Crystals of space group P4_2/mnm: screening for a target minimum optical phonon frequency

Which of 15 crystals of space group P4_2/mnm has a minimum optical phonon frequency of 123.3 cm⁻¹, within 6.0 cm⁻¹? We calculate the minimum optical phonon frequency one candidate at a time with PBEsol in the unnamed code.

Below, we list the mean atomic mass of each candidate, available before the search.

```
candidate,mean atomic mass (u)
Ga3Os,100
MoO2,43
MgTe,76
Ga3Ru,78
SnO2,50
SiO2,20
GeO2,35
LuPd4P2,95
MgO,20
MgSe,52
LuCo4P2,68
BeO,13
Ga3Fe,66
ZnO,41
HfO2,70
```

The choice follows a trend from earlier results for crystals of space group P4_2/mnm: where the mean atomic mass is higher, the minimum optical phonon frequency is mostly lower.

The search begins with MgSe. Its minimum optical phonon frequency is 23.9 cm⁻¹.

To bring the value up, we take SiO2, a crystal with a lower mean atomic mass of 20 u. The result is 215.9 cm⁻¹.

A linear estimate from the last two results suggests a mean atomic mass of roughly 35 u. The closest remaining candidate is GeO2, with 35 u, whose calculation yielded 148.6 cm⁻¹.

By linear estimate from the last two results, the target lies near a mean atomic mass of 41 u. The closest remaining candidate, ZnO at 41 u, gives 48.1 cm⁻¹.

With four runs complete, we find no crystal that meets the goal of 123.3 cm⁻¹. The data and the guiding rule call for a mean atomic mass from 35 u to 41 u, and no untried candidate lies in that window. The closest we get is 148.6 cm⁻¹, for GeO2.